The question here is which of 10 crystals that contain strontium has a density of states near the Fermi level of 0.605 states/eV per atom, within 0.020 states/eV per atom. The density of states near the Fermi level was calculated with optB86b-vdW in VASP, for one candidate at a time. The crystal structures used here had been relaxed beforehand with r2SCAN. The following table gives the known mean atomic mass of each candidate.

| candidate | structure | mean atomic mass (u) |
|---|---|---|
| SrRuO3 | I4/mcm | 47.34 |
| SrSi | Pnma | 57.85 |
| SrTaO3 | I4/mcm | 63.31 |
| Sr2NbFeO6 | P4/mmm | 42.00 |
| Sr2LiPt | R3m | 94.32 |
| Sr2AgPt | R3m | 119.55 |
| BaSrTa2O6 | P4/mmm | 68.28 |
| Sr2VO4 | I4/mmm | 41.45 |
| Sr2CdPt | R3m | 120.68 |
| Sr2ZnPt | R3m | 108.93 |

Among crystals that contain strontium, a higher mean atomic mass mostly goes with a higher density of states near the Fermi level, according to earlier results. This guides which candidate to try next. A first calculation for SrRuO3 gives 0.509 states/eV per atom. Since the result is too low, we moved to a higher mean atomic mass and calculated SrTaO3 (63.31 u), obtaining 0.237 states/eV per atom. For SrTaO3, the value moved away from the target instead of toward it. Clearly the mean atomic mass is not the only factor, but the search goes on. Since the result is too low, we moved to a higher mean atomic mass and calculated Sr2CdPt (120.68 u), obtaining 0.603 states/eV per atom. This crystal therefore meets the requirement, and no further candidates need to be calculated.